**Selecting from crystals of space group C2 by band gap**

The question is which of 9 crystals of space group C2 reaches a band gap of 0.42 eV, with a tolerance of 0.05 eV. Candidates are calculated individually with PBEsol in GPAW.

The candidates and their known mean atomic mass are as follows.

```
candidate,mean atomic mass (u)
Si5SnC6,27.6
Ga2Cu2TeS3,61.3
MgCdSi2As2P2,50.6
Ta3NbP4,95.0
KCrAs2O7,32.1
HfTiGa2As2,85.9
TaNb2P3,76.6
Zn4SiSn3P8,55.8
Si2CO6,18.2
```

The candidates are crystals of space group C2. For such crystals of space group C2, earlier results link a higher mean atomic mass with a smaller band gap in most cases. The choice relies on this link.

The first candidate is Zn4SiSn3P8, with a band gap of 1.06 eV. The result is too high, so the next candidate has a higher mean atomic mass: TaNb2P3, at 76.6 u. It gives 0.00 eV. Fitting a straight line to the last two points gives a target mean atomic mass near 68.4 u. Ga2Cu2TeS3, with 61.3 u, is the nearest candidate left and gives 0.52 eV. No remaining candidate has a mean atomic mass between 61.3 u and 76.6 u, which is where the results and the search rule place the wanted crystal. The search therefore ends without a match after three runs. Of the crystals computed, Ga2Cu2TeS3 came closest, with 0.52 eV.